Calculations with MACE-MPA-0 in MACE 0.3.16 are used to find the share of Sn replaced by Pb for which SiGeSn (Cm) attains a Young's modulus of 54 GPa, to within 1 GPa. The settings considered here are restricted to 25, 50, 75 and 100 %.

The first run, at 100 %, yields 43 GPa. The first calculation used the setting at one end of the range and gave a value below the target. The search was accordingly restricted to the remaining side, where 75 % yielded 51 GPa. The last step went in the right direction but not far enough, so 25 % is tried next. It gives 62 GPa. From a straight line through the two most recent results, the target is expected at about 61 %. The run is made at 50 %, the nearest available setting, and gives 54 GPa. The target is thus reached within the tolerance, and the search was completed after four runs.

The following table gathers every run reported here, in order of execution.

| share replaced (%) | Young's modulus (GPa) |
|---|---|
| 100 | 43 |
| 75 | 51 |
| 25 | 62 |
| 50 | 54 |